Among 12 crystals that contain bismuth, a crystal with a band gap of 1.385 eV, within 0.070 eV, was sought. The band gap was calculated for one candidate at a time with rVV10 in the unnamed plane-wave code. Values of the formation energy from earlier calculations are collected below for all candidates.

```
candidate          formation energy (eV/atom)
Bi8S9 (R-3m)                          -0.4306
GaGeBi3Te7 (P3m1)                     -0.1726
Ca2TaBiO6 (Pmm2)                      -2.5631
GeBiSbS4 (R3m)                        -0.3894
Bi2TeSe2 (R-3m)                       -0.3002
Sr2TaBiO6 (Pmm2)                      -2.6125
Bi8Te9 (R-3m)                         -0.2015
Ba2TaBiO6 (Pmm2)                      -2.6436
Bi4Sb2Te9 (C2/m)                      -0.1869
SnBiSbTe4 (C2/m)                      -0.2144
Bi3SbTe2Se4 (Cm)                      -0.3035
BiSb3Se4S2 (Pm)                       -0.3370
```

Earlier results for crystals that contain bismuth show that those with a higher formation energy mostly have a smaller band gap. This trend guided the choice of candidates.

1. The first candidate is Bi3SbTe2Se4, with a band gap of 0.187 eV.
2. To raise the result, a candidate with a lower formation energy was selected: Ca2TaBiO6, with -2.5631 eV/atom. It gives 1.408 eV.

The result matches the target of 1.385 eV within the tolerance, so this is the crystal sought.